Using revPBE in GPAW 26.7.0, I calculated the minimum direct gap for one candidate at a time, to find which of 11 crystals of space group Cm reaches 2.709 eV within 0.070 eV. The structures were not relaxed in these calculations but had been relaxed with PBE before. The known values of mean atomic mass for the candidates are these:

| candidate | mean atomic mass (u) |
|---|---|
| Ge2Sn2Te3S | 99.7 |
| YAlIn2N4 | 50.2 |
| Al2GaP3 | 36.1 |
| Sc2In3BN6 | 44.1 |
| Al3GaB2As6 | 51.8 |
| Sc2Al3BN6 | 22.1 |
| Ca4LiGaAs4 | 53.7 |
| ZnCdSn2O6 | 51.1 |
| Al5GaP6 | 32.5 |
| LaLuTa2S8 | 77.7 |
| AlGaInP3 | 50.7 |

In earlier results for crystals of space group Cm, the mean atomic masses and minimum direct gaps mostly move in opposite directions, a higher mean atomic mass going with a smaller minimum direct gap. I used this when choosing among the candidates.

1. The search began with Al5GaP6, which gave 2.096 eV.
2. As the value was too low, I moved to Sc2Al3BN6, whose mean atomic mass of 22.1 u is lower. It gave 2.708 eV.

The search can stop here, as this crystal matches the target value, 2.709 eV.